This memo describes a search among 11 crystals of space group P3m1 for one with a band gap of 1.32 eV, within 0.09 eV. Candidates are calculated one by one with G0W0@PBE in ABINIT. The crystal structures used here had previously been relaxed with r2SCAN.

For all candidates, the mean atomic mass is available in advance, as given in the following table.

| candidate | mean atomic mass (u) |
|---|---|
| Ca2AsI | 70 |
| SrAlSiH | 36 |
| CsKSn2P2 | 79 |
| SrAlGeH | 47 |
| MgSnTeSe | 87 |
| AlGaBN3 | 25 |
| AlGa2As3 | 65 |
| CaZn2O3 | 36 |
| SrAlSnH | 59 |
| Ga2InAsP2 | 65 |
| AlGa2As2P | 58 |

The selection relies on a trend seen in earlier results for crystals of space group P3m1: those with a higher mean atomic mass mostly have a smaller band gap.

The initial candidate is CaZn2O3, which gives 2.39 eV. With the result too high, a candidate with a higher mean atomic mass is selected, namely AlGa2As2P at 58 u. It yields 1.60 eV. Since the result exceeds the target, the next candidate should have a higher mean atomic mass. This is AlGa2As3 (65 u), which gives 1.27 eV. This is the crystal in question, and no further candidates are examined.